# FeCoNi (Amm2): finding the biaxial strain in the (001) plane that gives a chosen density

For FeCoNi (Amm2), the density depends on the biaxial strain in the (001) plane. Runs with PBEsol in VASP 6.6.1 are used to find where it equals 8.875 g/cm³, within 0.030 g/cm³. Runs are possible at -3, -1.5, 0, +1.5 and +3 % and at no other setting.

The search starts at +3 %, where the value is 8.732 g/cm³.

The value so far is too low. It is known that stretching a crystal usually lowers its density. The next setting is therefore +1.5 %, on the side this points to. It gives 8.877 g/cm³. This lies within the tolerance. The search ends here.